Which of these 12 crystals of space group P-3m1 has a formation energy of -0.879 eV/atom, within 0.080 eV/atom? We calculate the formation energy one candidate at a time with AM05 in SIESTA.

For all candidates the mean atomic mass is known in advance:

| candidate | mean atomic mass (u) |
|---|---|
| Hg3Te2Se | 156.0 |
| Cu2Pt | 107.4 |
| InAuPd2 | 131.2 |
| AlGaCu2O4 | 36.0 |
| Ni2Pt | 104.2 |
| Pb3Te2Se | 159.3 |
| Li2AlRhO4 | 26.0 |
| BaSr2Hf3O9 | 66.1 |
| LiLaCu2P2 | 55.8 |
| AgAu3 | 174.7 |
| Mg2ZnS3 | 35.0 |
| Mg4ZnHgO6 | 38.3 |

We can use what is known for crystals of space group P-3m1. In earlier results, those with a higher mean atomic mass mostly had a higher formation energy, so that is how we pick.

For Ni2Pt, the first candidate, the formation energy is 0.028 eV/atom. Above the target, so a lower mean atomic mass is next: LiLaCu2P2 with 55.8 u. Result: -0.829 eV/atom. That matches the target -0.879 eV/atom within the tolerance, so this is the crystal we wanted.